We search 12 crystals of space group R3m for one with a volume per atom of 27.2 Å³. A deviation of up to 0.7 Å³ is accepted. Each candidate is calculated in turn with PBEsol in VASP. We know the mean atomic mass of each candidate in advance. The table shows these values.

```
candidate   mean atomic mass (u)
TiNbPC                        46
Li4CdRh2Pb                    69
Al5Sb4As                      70
Al4SiPb                       57
Al2GaInN4                     37
Zn4CdTe5                     101
BaSr2TiWO8                    52
Ga5Sb3As2                     86
GaCdSbSe                      96
MgHgSbBr                     107
Hf2Ta3V2C7                    78
B7Sb3P4                       40
```

For crystals of space group R3m, earlier results link mean atomic mass and volume per atom. When the mean atomic mass is higher, the volume per atom is mostly larger as well. This guides the search.

The first candidate is Li4CdRh2Pb. Its volume per atom comes out at 15.5 Å³. This is below the target. A higher mean atomic mass should help. Zn4CdTe5 has a mean atomic mass of 101 u, and its result is 29.1 Å³. The last two results define a straight line. That line reaches the target at a mean atomic mass of about 97 u. Of the candidates left, GaCdSbSe is nearest (96 u). It yields 28.4 Å³. Since the result is too high, the next candidate has a lower mean atomic mass. It is Ga5Sb3As2, whose mean atomic mass is 86 u. The calculation gives 26.2 Å³. This search did not find a suitable crystal. For the target of 27.2 Å³, the wanted mean atomic mass should lie between 86 u and 96 u. This range follows from the results so far and from the rule used in the search. No candidate still to be tried falls in it. The closest result in four runs was 26.2 Å³, found for Ga5Sb3As2.